Calculations at the r2SCAN level in Quantum ESPRESSO are used here to find at which pressure the band gap of ZnS (zinc blende) equals 2.887 eV, within 0.010 eV. The crystal structures used here had been relaxed beforehand with PBEsol. The available settings are 0, 1.5, 3 and 4.5 GPa, and runs at settings in between are not possible.

The search begins at 0 GPa, which gives 2.730 eV.
Too low at the extreme setting means the remaining settings are all on one side. The next run uses 3 GPa and returns 2.889 eV.
This meets the target: at 3 GPa the value is 2.889 eV, after two runs.